# Adjusting the transverse strain of CoNi2Pt2Si4 (P3m1) by strain along [0001] under uniaxial stress

The strain along [0001] under uniaxial stress is varied until the transverse strain of CoNi2Pt2Si4 (P3m1) equals 0.30 % to within 0.03 %. Each run is a calculation with SevenNet-0 in SevenNet 0.13.0. Runs can be carried out at -1, -0.5, +0.5 and +1 % only.

The first run, at +1 %, gives −0.27 %. The present value is too low. As a crystal that is stretched in one direction usually shrinks across it, the appropriate next setting is +0.5 %. The calculation at this setting gives −0.13 %.

On a linear estimate from the last two runs, the target lies near −1.04 %. The closest setting available is −1 %, and the result there is 0.29 %. As this lies within the tolerance, the search terminates here.

All runs discussed in this section are collected in the following table, ordered as they were made.

| strain (%) | transverse strain (%) |
|---|---|
| 1 | −0.27 |
| 0.5 | −0.13 |
| −1 | 0.29 |